Objective: one of 11 crystals that contain nitrogen with a band gap of 0.50 eV, to within 0.09 eV. Method: PBEsol+D3(BJ) in VASP, one candidate per run. Input structures were relaxed with r2SCAN+D3(BJ) in a separate step.

Known values of mean atomic mass for all candidates are as follows.

```
candidate,structure,mean atomic mass (u)
H10C14SNO,P2_1/c,8.90
Te2H3C4NO,P-1,30.57
CuH12C4N20Cl2,P4nc,12.17
CuH12C4I2N20,P4nc,16.86
H2C4SN,P2_1/c,12.02
H3Se2C4NO,P-1,21.73
CuH12C4N20F2,P4nc,11.33
H4C4NO,C2/c,8.21
CuH12C4Br2N20,P4nc,14.45
H3C4S2NO,P-1,13.20
H9C12S2NO,P2_1/c,9.89
```

Previous results for crystals that contain nitrogen establish a tendency for the band gap to be smaller where the mean atomic mass is higher. The search makes use of this. The first candidate, H3C4S2NO, gives a band gap of 1.10 eV. This is above the target, so the next candidate has a higher mean atomic mass: CuH12C4Br2N20, with a mean atomic mass of 14.45 u. It gives 0.55 eV. This is the crystal that was sought, and the search ends.